I went looking among 12 crystals of space group I-42m that contain selenium for one with a band gap of 1.38 eV (tolerance 0.07 eV), running VASP with PBEsol on one candidate after another.

The table below lists the formation energy of each candidate, which I took from earlier calculations.

```json
[
  {"candidate": "AlCd2AgSe4", "formation energy (eV/atom)": -0.5668},
  {"candidate": "Mg2GaAgSe4", "formation energy (eV/atom)": -0.8089},
  {"candidate": "Zn2AlAgSe4", "formation energy (eV/atom)": -0.6129},
  {"candidate": "Mg2AlAgSe4", "formation energy (eV/atom)": -0.8976},
  {"candidate": "AlInTl2Se4", "formation energy (eV/atom)": -0.5974},
  {"candidate": "CdAg2SiSe4", "formation energy (eV/atom)": -0.3146},
  {"candidate": "CdAg2SnSe4", "formation energy (eV/atom)": -0.2899},
  {"candidate": "K2GaInSe4", "formation energy (eV/atom)": -0.9007},
  {"candidate": "Zr3HfSe8", "formation energy (eV/atom)": -1.0918},
  {"candidate": "ZnIn2Se4", "formation energy (eV/atom)": -0.5585},
  {"candidate": "GaAgHg2Se4", "formation energy (eV/atom)": -0.3030},
  {"candidate": "CdAg2GeSe4", "formation energy (eV/atom)": -0.2551}
]
```

I chose with one rule in mind: for crystals of space group I-42m that contain selenium, earlier results show the formation energy and the band gap mostly move in opposite directions, so a higher formation energy points to a smaller band gap.

For Mg2AlAgSe4, my first calculation, I got 1.74 eV. The result exceeded the target, and a candidate with a higher formation energy was chosen, Mg2GaAgSe4 at −0.8089 eV/atom. This gave 1.34 eV. So this one fits, and I did not need to look further.